Problem: at which biaxial strain in the (0001) plane does the volume per atom of La4Y2O9 (R3) reach 14.98 Å³, within 0.01 Å³? I answer this with PBEsol calculations in Quantum ESPRESSO. I can only carry out calculations at -1, -0.5, 0, +0.5 and +1 % and at no other setting.

I start at 0 %, which gives 15.11 Å³. The result is too high. I know that stretching a crystal usually gives it more volume, so the next setting is -1 %. It gives 14.99 Å³. I am now within the tolerance of the target and stop after two runs.